Finding the strain along [0001] under uniaxial stress that gives WN (WC type) a chosen Fermi velocity

Target: a Fermi velocity of 7.33 ×10⁵ m/s for WN (WC type), within 0.01 ×10⁵ m/s. The setting to vary is the strain along [0001] under uniaxial stress. All runs use LDA in Quantum ESPRESSO. The search is limited to 0, +1.5, +3 and +4.5 %. Runs cannot be made at any other setting.

At 0 %, the first calculation gives 7.38 ×10⁵ m/s.

No setting lies past the one used first. That first value was too high. The search can therefore move in one direction only. It moves to +3 %, which gives 7.26 ×10⁵ m/s.

A straight line through the last two runs reaches the target at about +1.2 %. The nearest available setting is +1.5 %. It gives 7.33 ×10⁵ m/s.

The result meets the target of 7.33 ×10⁵ m/s within the tolerance. The search stops after three runs.

The following table gathers every run from the text. Each appears in the order it was made.

```
strain (%),mean Fermi velocity (×10⁵ m/s)
0,7.38
3,7.26
1.5,7.33
```